The strain normal to the plane of ScAlN2 (P4/mmm) should reach 0.68 %, within 0.10 %. The biaxial strain in the (001) plane needed for this is found from PBE calculations in VASP 6.6.1. Calculations are available only at the following settings: -2, -1, +1 and +2 %.

The first run, at +2 %, gives −1.34 %. The result is too low, and because a crystal that is stretched in a plane usually gets thinner across it, the next setting is −1 %. It yields 0.72 %. The value falls inside the tolerance around the target, 0.68 %, and the search ends. Between the runs, an interpolated value of exactly 0.68 % lies at about −0.94 %.